### Searching crystals that contain tellurium for one with a wanted minimum direct gap

I looked for a crystal with a minimum direct gap of 2.151 eV, within 0.070 eV, among 9 crystals that contain tellurium, working through them one at a time with PBEsol in VASP 6.6.1. Below is a table of the candidates with their mean atomic mass, known in advance.

| candidate | structure | mean atomic mass (u) |
|---|---|---|
| BaSrMgTeO6 | F-43m | 47 |
| GeSn4Te5 | I4 | 119 |
| Sr2Hf2TeO5 | I422 | 74 |
| Mg3PbTe2Se2 | Cm | 87 |
| Zn3Cd4Te6Se | Cm | 106 |
| KLiTe | P4/nmm | 58 |
| Mg10TeSe8S | Cm | 52 |
| Mg2Zn3Te5 | R3m | 88 |
| SnTe2O6 | P2_1/c | 52 |

Earlier results for crystals that contain tellurium show that those with a higher mean atomic mass mostly have a smaller minimum direct gap, and I used this to guide the choice.

The search began with Mg2Zn3Te5, at 1.362 eV. This was too low, which called for a lower mean atomic mass. I chose Sr2Hf2TeO5 at 74 u, and the result was 1.693 eV. Being too low, the result pointed to a crystal with a lower mean atomic mass. That was KLiTe, at 58 u, with a result of 2.471 eV. After three runs, the search has come up empty. Going by the results so far and the rule we used to pick candidates, the crystal we want should have a mean atomic mass between 58 u and 74 u, but none of the untried candidates falls in that range. The closest we got was KLiTe's, at 2.471 eV.